### Screening crystals that contain zirconium by transverse speed of sound

I look for a transverse speed of sound of 4.02 km/s, within 0.05 km/s, among 10 crystals that contain zirconium. Each candidate is calculated separately with PET-MAD-S 1.6 in UPET.

Each candidate's volume per atom, taken from earlier calculations, is shown below.

```
candidate   structure  volume per atom (Å³)
CsRbZrF6         P3m1                  18.5
ZrV5CN5          P3m1                   9.1
Zr4GeAs7           Pm                  19.3
ZrHf3Si2N2         Pm                  14.9
ZrWS2            Pmm2                  15.9
Zr3C2           P-3m1                  16.0
ZrWMo2N4         P2/m                  10.6
Zr2Nb3N5         R-3m                  11.3
ZrSi3Ge4           Cm                  18.8
ZrTaN2           C2/m                  11.3
```

Earlier results for crystals that contain zirconium show that those with a larger volume per atom mostly have a lower transverse speed of sound. I use this to choose candidates.

First candidate: ZrWS2. Result: 2.81 km/s.

That is below the target. Next is ZrTaN2, with a smaller volume per atom of 11.3 Å³. Result: 4.04 km/s.

This is the crystal I was looking for.